Target: lattice parameter a of Y2TaN3O (Immm) equal to 3.8383 Å within 0.0050 Å, varying pressure. Method r2SCAN, code unnamed. There are no runs outside 0, 5, 10 and 15 GPa, so intermediate settings cannot be checked.

A first run at 0 GPa yields 3.8840 Å. The last value is too high, and pressure usually shortens the lattice parameters. The next setting is therefore 5 GPa, with a result of 3.8547 Å. The last two runs, joined by a straight line, reach the target at roughly 7.8 GPa. At 10 GPa, the nearest possible setting, the result is 3.8283 Å. Between 5 GPa and 10 GPa there is no other available setting, and the target, 3.8383 Å, lies between their results without either one being within the tolerance. 10 GPa comes closest with 3.8283 Å. Interpolating linearly gives roughly 8.1 GPa for the target.